This entry seeks the biaxial strain in the (110) plane at which Rb2LaAgCl6 (Fm-3m) has a strain normal to the plane of −0.885 %. A deviation of 0.200 % is accepted. The runs use r2SCAN in GPAW. Runs are available only at the following settings: -1.5, -0.75, +0.75 and +1.5 %.

Starting at +1.5 % gives a value of −1.807 %. The result up to now is too low. The relevant fact is that a crystal that is stretched in a plane usually gets thinner across it. This points toward −0.75 %. At −0.75 % the value is 1.027 %. A straight line through the last two runs reaches the target at about +0.77 %. The nearest available setting is +0.75 %. It gives −0.972 %. The target is met at +0.75 %. The value there is −0.972 %. The search used three runs.